Looking for an electron affinity of 4.871 eV within 0.050 eV among 9 single layers, calculating one candidate at a time with r2SCAN in the unnamed plane-wave code. Before these calculations, all structures had been relaxed with r2SCAN+D3(BJ).

Each candidate's band gap is known from previous calculations and listed below.

```
candidate	band gap (eV)
InTe	1.95
ScSiSe3	1.63
ZrHfTeS3	0.17
Zr3Hf2S10	1.54
Sn3TeSe8	0.58
HfTiSe4	0.19
WS2	1.97
Nb3ReSe8	0.20
ZrHf2Te2S4	0.83
```

In earlier results for single layers, those with a larger band gap mostly showed a smaller electron affinity. So we lean on the band gap when choosing. The first run is Zr3Hf2S10, giving 5.217 eV. Since the value exceeds the target, the next candidate is WS2, whose band gap is larger at 1.97 eV. Its result is 3.961 eV. A straight line through the last two results puts the target at a band gap of about 1.66 eV. Of those left, ScSiSe3 (1.63 eV) is closest, and it gives 4.864 eV. That settles it: this is the crystal we were looking for.